Finding the pressure at which KIn2AgSe4 (I-4) reaches a target density

Finding the pressure at which the density of KIn2AgSe4 (I-4) is 5.97 g/cm³, within 0.08 g/cm³, took several PBE calculations in VASP, which I describe below. I should add that I can only run the calculations at 0, 2, 4 and 8 GPa and at nothing in between.

The first setting was 0 GPa, with a result of 4.46 g/cm³. Since the value was too low and pressure raises the density, the sensible next step was 2 GPa. It gave 5.06 g/cm³.

On a straight line through the previous two points the target falls at about 5.0 GPa. Taking the nearest setting, 4 GPa, gave 5.48 g/cm³. The last two runs, joined by a straight line, point to about 6.3 GPa. I ran the nearest setting available, 8 GPa, which came out at 5.98 g/cm³. Since this lies within the tolerance, the search was complete after four runs.

For reference, the table below lists every run from above in the order it was done.

```
pressure (GPa)  density (g/cm³)
0                          4.46
2                          5.06
4                          5.48
8                          5.98
```